Calculations with rev-vdW-DF2 in CP2K locate the share of W replaced by Mo that brings the lattice parameter a of WS3 (P4/ncc) to 5.8510 Å, within 0.0008 Å. Results are available solely for 0, 25, 50, 75 and 100 %.

A first calculation at 100 % yields 5.8469 Å. A value below the target at the outermost setting leaves settings on one side only. The next, 50 %, yields 5.8530 Å.

By a straight line through the two latest runs, the target lies at about 66 %, so 75 % is next, giving 5.8504 Å. As this lies within the tolerance, no further runs are needed. The search took three runs.